Task: find the pressure at which the minimum direct gap of ScAl3N4 (Pm-3m) reaches 2.097 eV, within 0.006 eV. Each run calculates the minimum direct gap with revPBE in FLEUR MaX-R8.1. All calculations use structures relaxed earlier with PBE. Each run must use one of the following settings: 0, 4, 8 and 12 GPa.

Run 1 at 0 GPa: 2.138 eV. The first run used an end of the available range and gave a value above the target. Only settings on one side remain, so 4 GPa is run next. It gives 2.109 eV. The last step went the right way but not far enough, so the next run is at 8 GPa, further on. It gives 2.080 eV. Between 4 GPa and 8 GPa, two neighbouring settings, the result passes 2.097 eV without either run falling within the tolerance. The best available setting is 4 GPa, with 2.109 eV, and a linear estimate puts the target at about 5.7 GPa.